Among 8 films with (100) faces that contain sulfur, one with a maximum atomic spin moment of 4.20 μB, within 0.10 μB, was sought. Each candidate was calculated in turn with PBE in VASP. Earlier calculations had already given the density of states near the Fermi level of every candidate. These values are listed below.

| candidate | crystal structure | film | DOS within 0.2 eV of the Fermi level (states/eV per atom) |
|---|---|---|---|
| CaMn5S6(100) | C2/m | 16.6 Å | 0.43 |
| Ru3W3S2O10(100) | – | 10 Å, S at the surface | 0.35 |
| YFeAsS(100) | P4/nmm | 8.9 Å | 0.44 |
| La2NiS4(100) | I4/mmm | 4.7 Å | 0.66 |
| V3Mn3S2O10(100) | – | 10 Å, S at the surface | 0.27 |
| Mn2HgS3(100) | Imm2 | 6.1 Å | 0.16 |
| V2SO3(100) | – | 9 Å, S at the surface | 0.38 |
| Ti3Nb3S2O10(100) | – | 10 Å, S at the surface | 0.45 |

The candidates were ordered using earlier results for films with (100) faces that contain sulfur: in those, a higher density of states near the Fermi level mostly meant a smaller maximum atomic spin moment.

The search began with V3Mn3S2O10(100), which gave 3.58 μB. Being too low, the result pointed to a lower density of states near the Fermi level. Mn2HgS3(100) (0.16 states/eV per atom) was calculated next and gave 4.27 μB. This was the crystal that was sought, and the search stopped after two runs.